Finding the share of C replaced by Si that gives C (diamond) the wanted volume per atom

This page tracks a search: what share of C replaced by Si brings the volume per atom of C (diamond) to 7.219 Å³, to within 0.500 Å³? The calculations use PET-OMat-S in UPET 0.3.1. We pick the answer from 0, 25, 62.5, 87.5 and 100 %, because those are the only settings we can run.

At 62.5 %, the first calculation yields 12.702 Å³. This is too high, and one run does not show which way to go, so we try 100 % next. It gives 20.422 Å³. Fitting a straight line to the last two runs puts the target near 36 %. We take 25 %, the closest setting, which yields 8.100 Å³. The last step goes the right way but not far enough, so we continue to 0 %. It gives 5.706 Å³. No setting reaches 7.219 Å³ within the tolerance. The target lies between the results for 0 % and 25 %, but neither comes close enough. The closest is 25 %, with 8.100 Å³. A straight line between the two results reaches 7.219 Å³ at about 16 %.